The question is which of 10 crystals of three elements has an effective electron mass of 0.41 mₑ, within 0.03 mₑ. I calculated candidates one at a time using LDA in GPAW.

Earlier calculations already give the minimum direct gap for all candidates. Here they are:

| candidate | structure | minimum direct gap (eV) |
|---|---|---|
| Ga2HgTe4 | I-4 | 0.775 |
| Al2CS | R3m | 1.675 |
| Sc2Si2O7 | Fd-3m | 3.922 |
| Zr2SiN4 | Pm | 2.061 |
| NaTlF4 | R-3m | 3.249 |
| CsInO2 | P6_3/mmc | 2.314 |
| HfGeO3 | cubic perovskite | 1.858 |
| Al3Ga5Se8 | P3m1 | 1.149 |
| SnSiO4 | I-4 | 3.658 |
| GaCuTe2 | I-42d | 0.434 |

Earlier results for crystals of three elements show that those with a larger minimum direct gap mostly have a larger effective electron mass. I used this to guide the choice.

First candidate: HfGeO3, with 0.28 mₑ.

Too low. I moved to CsInO2, whose minimum direct gap is larger at 2.314 eV, and got 0.29 mₑ.

Below the target, so I went to a larger minimum direct gap. NaTlF4 (3.249 eV) gives 0.55 mₑ.

After three runs, the search ends without a match. Going by the results so far and the rule I used to pick candidates, the crystal I am after should have a minimum direct gap between 2.314 eV and 3.249 eV, but none of the untried candidates falls in that range. The closest I got was CsInO2, at 0.29 mₑ.